At which biaxial strain in the (0001) plane does the band gap of AlGa4As4P (R3m) come to 0.86 eV, within 0.02 eV? This is answered with PBEsol in VASP 6.6.1. The calculations cover only the settings -2, -1, 0, +1 and +2 %.

A first run is made at 0 %. The result is 0.80 eV. This is too low. One run does not show which way to go. So a second run is made at +1 %. It gives 0.66 eV. The value moved away from the target. So the next run is at -1 %, on the other side. It gives 0.87 eV. The result is close enough to the target. The search took three runs. Interpolating between the runs gives about -0.86 % for exactly 0.86 eV.